Here is a search problem. Which of these 9 crystals that contain antimony has a Young's modulus of 184.51 GPa to within 9.00 GPa? We answer it with the unnamed plane-wave code at the r2SCAN level, one candidate after another.

From earlier calculations we already know the mean nearest-neighbour distance of every candidate:

| candidate | mean nearest-neighbour distance (Å) |
|---|---|
| Y2BiSb (P4/mmm) | 3.132 |
| LaAuSb2 (P4/nmm) | 3.034 |
| In2CuSbSe2 (I-4m2) | 2.585 |
| Ba2AgSbO6 (I4/m) | 2.156 |
| B4SbAsP2 (Cm) | 2.006 |
| BaCd2Sb2 (P-3m1) | 3.031 |
| MgZnSi2Sb2As2 (C2) | 2.480 |
| Al3In3SbAs3P2 (P31m) | 2.498 |
| Mg2Sb3AsO12 (Cmm2) | 1.933 |

To choose the next candidate, we use a trend from earlier results for crystals that contain antimony: where the mean nearest-neighbour distance is larger, the Young's modulus is mostly lower.

1. Starting with B4SbAsP2, we get 303.60 GPa.
2. Since the result exceeds the target, the next candidate has a larger mean nearest-neighbour distance. This is In2CuSbSe2 (2.585 Å), which gives 56.61 GPa.
3. The last two results define a straight line that meets the target at a mean nearest-neighbour distance of around 2.285 Å. The nearest remaining crystal is Ba2AgSbO6 (2.156 Å), which gives 115.08 GPa.

At this point the exercise has a clear outcome. Following the rule, the wanted crystal should have a mean nearest-neighbour distance from 2.006 Å to 2.156 Å, but no untried candidate lies in that interval. Of the crystals we did compute, Ba2AgSbO6 came nearest, with 115.08 GPa. In all, the search took three runs.